This study addressed the pressure required for a mean nearest-neighbour distance of 2.024 Å in Ti2AlAuO6 (P4/mmm), within 0.002 Å. The mean nearest-neighbour distance was calculated with r2SCAN using the unnamed code. Only the settings 0, 3, 6, 9 and 12 GPa were available for the calculations.

The first run, at 12 GPa, gave 1.992 Å. Because pressure usually brings the atoms closer together and the last result was too low, the search proceeded to 6 GPa. This run gave 2.007 Å.

A straight line through the last two runs reached the target at about -0.8 GPa. The nearest available setting, 0 GPa, gave 2.023 Å. With this value within the tolerance, the search ended.